This section finds the pressure giving GaBN2 (R3m) a maximum zone-centre phonon frequency without LO shift of 1086.41 cm⁻¹, within 4.00 cm⁻¹, using PBEsol calculations in Quantum ESPRESSO 7.5. No runs are provided outside the set 0, 5, 10 and 20 GPa.

A first calculation at 0 GPa gives 1068.17 cm⁻¹.
After the first run, at a boundary setting, the value fell short of the target. The search continues on the one remaining side with 10 GPa, which yields 1106.74 cm⁻¹.
Fitting a straight line to the last two results puts the target near 4.7 GPa. The run at 5 GPa, the closest available setting, gives 1087.82 cm⁻¹.
The result matches 1086.41 cm⁻¹ within the tolerance. The search ends after three runs.